The uniaxial stress of Li3Sb (Fm-3m) as a function of strain along [111] under uniaxial stress

At what strain along [111] under uniaxial stress is the uniaxial stress of Li3Sb (Fm-3m) equal to 1.092 GPa, within 0.100 GPa? We settle this with revTPSS calculations in VASP. Calculations can be done at -1, -0.5, +0.5 and +1 % and at no other settings.

Our first calculation is at +0.5 %, and it gives 0.549 GPa. So far the result is too low. We know that more stretching needs more tensile stress. That points us to +1 %, and this run gives 1.057 GPa. This is within the tolerance, and no further runs are needed.